Among 13 crystals that contain copper, the one with a minimum direct gap of 1.637 eV is to be found, to within 0.090 eV. The candidates are calculated one at a time in the unnamed plane-wave code with r2SCAN+D4.

The table below gives the mean nearest-neighbour distance for each candidate, as obtained in earlier calculations.

| candidate | structure | mean nearest-neighbour distance (Å) |
|---|---|---|
| GaCuSe2 | I-42d | 2.4029 |
| Ba2Cu2O3 | C2/m | 1.9879 |
| Cu2SO4 | Fddd | 1.5996 |
| InCuO2 | P6_3/mmc | 1.9132 |
| Ba4Cu2Se3O3 | Cm | 2.3384 |
| Be2GaCuS4 | I-42m | 2.1618 |
| InCuI4 | P2/m | 2.8735 |
| GaInCu2O4 | P-6m2 | 1.8976 |
| CuBC4N4 | P-43m | 1.2713 |
| SrCu2O2 | I4_1/amd | 1.9532 |
| Be2InCuS4 | I-42m | 2.1974 |
| InCuSe2 | P6_3/mmc | 2.3636 |
| AlGaCu2S4 | I-4 | 2.2698 |

In earlier results for crystals that contain copper, crystals with a larger mean nearest-neighbour distance mostly showed a smaller minimum direct gap. Candidates are therefore picked with this trend in mind.

First, GaInCu2O4 is calculated, and a value of 1.449 eV is found.

This result is too low, so a crystal with a smaller mean nearest-neighbour distance is chosen next: Cu2SO4, whose mean nearest-neighbour distance is 1.5996 Å. It gives 1.656 eV.

With this crystal the target is reached, so no further candidates need to be calculated.